For CaMgF4 (Cmc2_1), we look for the pressure that brings the minimum direct gap to 6.888 eV, allowing a deviation of 0.030 eV, and we do so by running PBE calculations in GPAW with local orbitals. We should keep in mind that runs are possible only at 0, 4, 8 and 16 GPa.

The search opens with a run at 0 GPa, which gives 6.683 eV. A value that is too low at an end of the range tells us which way to go, since settings exist on one side only. The next step is 4 GPa, and this run gives 6.893 eV. That falls within the tolerance, so no further runs are needed, and the search is complete after two runs.